Problem: find the biaxial strain in the (001) plane at which the mean nearest-neighbour distance of La2Ti2O7 (Cmc2_1) reaches 1.9707 Å within 0.0008 Å. The mean nearest-neighbour distance is calculated with rev-vdW-DF2 in CP2K. The set of permitted settings is restricted to -2.25, -1.5, -0.75 and 0 %.

The search begins at 0 %, where the value obtained is 1.9815 Å. It is known that stretching a crystal usually moves its atoms apart. With the present value too high, the next run uses -0.75 % and gives 1.9757 Å. The linear estimate based on the last two runs is -1.40 %. At -1.5 %, the nearest setting available, the result is 1.9706 Å. With this result the target of 1.9707 Å is reached within the tolerance, and the search stops.